The question is which of 9 films that contain selenium reaches a minimum direct gap of 2.10 eV, within 0.07 eV. Each candidate is calculated in turn, with PBEsol in Quantum ESPRESSO. For each candidate, earlier calculations provide the mean nearest-neighbour distance. These values are listed below.

```
candidate           crystal structure    film  mean nearest-neighbour distance (Å)
MgCd4Te2Se3(11-20)                R3m   4.4 Å                               2.5921
Pb2SeS(11-20)                    P3m1   5.0 Å                               2.7309
ZnCd4Se2S3(100)                  Imm2   4.1 Å                               2.3998
Zn5Te4Se(100)                     I-4  18.9 Å                               2.5138
CdSe(110)                 zinc blende  12.9 Å                               2.5993
CdSe2O5(001)                     C2/c  10.4 Å                               1.7702
MgSe(11-20)                  wurtzite   8.4 Å                               2.5161
Cd5Te2SeS2(11-20)                 R3m   4.3 Å                               2.5657
Cd2SeS(11-20)                    P3m1  10.5 Å                               2.5193
```

Among films that contain selenium, a larger mean nearest-neighbour distance mostly goes with a smaller minimum direct gap, according to earlier results. We use this to choose the next candidate.

CdSe2O5(001) is calculated first. The minimum direct gap is 3.29 eV. Too high. So the next candidate has a larger mean nearest-neighbour distance. This is ZnCd4Se2S3(100), at 2.3998 Å. Result: 2.12 eV. ZnCd4Se2S3(100) gives 2.12 eV. This meets the target of 2.10 eV, after two runs.